Calculations with HSE06@PBE in GPAW were used to find the biaxial strain in its plane at which the electron affinity of HfSn2S6 (single layer) came to 5.435 eV, to within 0.010 eV. All crystals were taken in structures that had already been relaxed with r2SCAN. Runs were available for 0, +1.2, +2.4 and +4.8 %, and only for these.

A first run was made at 0 %. It gave 5.300 eV. With the first run at the end of the range and its value too low, only one direction was left to search. The run at +2.4 % followed and returned 5.439 eV. With this the target of 5.435 eV was met within the tolerance, and the search stopped.